At which pressure does the volume per atom of GeSnN2 (R-3m) come to 12.93 Å³, within 0.03 Å³? This is answered with calculations in GPAW, using PBE. Calculations are available only at 0, 2.5, 5 and 7.5 GPa.

The first setting tried is 7.5 GPa. The calculation gives 12.56 Å³. At this point the value is too low. The relevant fact is that pressure lowers the volume per atom. This points to 5 GPa as the next setting. The run gives 12.74 Å³. A linear estimate from the last two runs puts the target near 2.4 GPa. The closest setting that can be used is 2.5 GPa. The run there gives 12.94 Å³. This is within the tolerance of the target. The search stops here.